Finding a crystal with a given maximum zone-centre phonon frequency without LO shift among crystals of space group Cm that contain germanium

Below, 9 crystals of space group Cm that contain germanium are examined one at a time until one has a maximum zone-centre phonon frequency without LO shift within 20 cm⁻¹ of 396 cm⁻¹. Each maximum zone-centre phonon frequency without LO shift is calculated with SevenNet-l3i5 in SevenNet. For each candidate, the volume per atom from earlier calculations is as follows.

```json
[
  {"candidate": "Al2Ga2GeO8", "volume per atom (Å³)": 10.758},
  {"candidate": "WMoSi2Ge2", "volume per atom (Å³)": 14.520},
  {"candidate": "Zn4CdGeO6", "volume per atom (Å³)": 13.708},
  {"candidate": "Ga2SiGeO7", "volume per atom (Å³)": 11.432},
  {"candidate": "SiGe3Sn2", "volume per atom (Å³)": 26.527},
  {"candidate": "GeSn2C", "volume per atom (Å³)": 22.149},
  {"candidate": "WSiGe", "volume per atom (Å³)": 14.500},
  {"candidate": "NiPt5Si2Ge2", "volume per atom (Å³)": 15.407},
  {"candidate": "SiGeSn", "volume per atom (Å³)": 25.890}
]
```

The choice is guided by what earlier results show for crystals of space group Cm that contain germanium: where the volume per atom is larger, the maximum zone-centre phonon frequency without LO shift is mostly lower. For the first candidate, WMoSi2Ge2, the maximum zone-centre phonon frequency without LO shift comes out as 424 cm⁻¹. Since the result exceeds the target, the next choice is NiPt5Si2Ge2, whose volume per atom of 15.407 Å³ is larger. It yields 391 cm⁻¹. This is the crystal we were looking for, and the search ends here.